# Choosing the biaxial strain in the (001) plane that gives KGaSe2 (I-42d) its target mean nearest-neighbour distance

The mean nearest-neighbour distance of KGaSe2 (I-42d) is to be brought to 2.662 Å, within 0.002 Å, by choosing the biaxial strain in the (001) plane. Each run is a PET-MAD-S 1.6 calculation in UPET. Restrict the search to 0, +0.8, +1.6 and +2.4 %, since these are the only settings at which runs can be carried out.

We start at 0 % and obtain 2.629 Å. The value so far is too low. Since stretching a crystal usually moves its atoms apart, the next setting to try is +1.6 %, which gives 2.650 Å. A straight line through the two latest results meets the target near +2.51 %, so the next run is at +2.4 %: 2.661 Å. The result agrees with the target of 2.662 Å within the tolerance, so no further runs are needed.

For reference, all of the runs are set out below in the order in which they were made.

\begin{tabular}{lr}
\hline
strain (\%) & mean nearest-neighbour distance (Å) \\
\hline
0 & 2.629 \\
1.6 & 2.650 \\
2.4 & 2.661 \\
\hline
\end{tabular}